Among 10 crystals that contain cadmium, which one has a density of 3.092 g/cm³, to within 0.200 g/cm³? Each candidate is calculated in turn with SCAN, using VASP. We already know the mean atomic mass of all the candidates. The values are listed below.

| candidate | structure | mean atomic mass (u) |
|---|---|---|
| Sc2CdS4 | I-4 | 47.2 |
| Mg4CdO5 | I-4m2 | 29.0 |
| Cd5HgS6 | Pm | 79.6 |
| KCdI2Br | P4/mmm | 97.0 |
| Mg7CdSi4 | P-43m | 32.9 |
| CdHgTeSe | Pmm2 | 129.9 |
| CdCo2Ge | Heusler | 75.7 |
| ZnCdTe2 | P3m1 | 108.2 |
| Cd4SeS3 | P3m1 | 78.1 |
| Al2CdTe4 | spinel | 96.7 |

To guide the choice, we rely on earlier results for crystals that contain cadmium: where the mean atomic mass is higher, the density is mostly higher as well.

The first candidate is Cd5HgS6, whose density comes out at 5.227 g/cm³.

The value lies above the target, and the next choice is therefore Mg7CdSi4, with a lower mean atomic mass of 32.9 u. Its result is 2.604 g/cm³.

The last two results, joined by a straight line, point to a mean atomic mass near 41.6 u. We therefore try Sc2CdS4 (47.2 u), the nearest remaining candidate, and obtain 2.959 g/cm³.

Sc2CdS4 gives 2.959 g/cm³, which meets the target of 3.092 g/cm³. That completes the search after three runs.